## Screening films with (010) faces that contain sulfur by electron affinity

Among 12 films with (010) faces that contain sulfur, which one reaches an electron affinity of 3.38 eV, within 0.09 eV? Calculations with PBE in GPAW go through them one at a time.

Each candidate's mean nearest-neighbour distance is available from earlier work, summarised here:

```
candidate       crystal structure    film  mean nearest-neighbour distance (Å)
HfTiS4(010)                    Pc  12.4 Å                                2.400
Pb3TeSeS(010)                Imm2  12.6 Å                                2.877
Na2LaLuS4(010)               C2/m  10.1 Å                                2.716
ScInS3(010)                    Cm   5.7 Å                                2.440
Ge5Te4S(010)                   Cm   8.3 Å                                2.687
CuAsS(010)                   Pnma   3.8 Å                                2.236
Cd3TeSeS(010)                Imm2   4.4 Å                                2.577
Na2S(010)                    Pnma  10.8 Å                                2.720
AgBiS(010)                   Pnma   4.4 Å                                2.458
Ag2GeS3(010)               Cmc2_1   7.0 Å                                2.297
BeCd2Se2S(010)               Imm2   6.1 Å                                2.363
Pb5TeS4(010)                 C2/m   8.6 Å                                2.777
```

Previous results for films with (010) faces that contain sulfur point to a simple pattern. Where the mean nearest-neighbour distance is larger, the electron affinity is mostly smaller, and the search follows that. Candidate one is HfTiS4(010), and it gives 5.19 eV. Above target. Next is Pb5TeS4(010), chosen for its larger mean nearest-neighbour distance (2.777 Å), and it gives 3.43 eV. That is a match, which ends the search after two runs.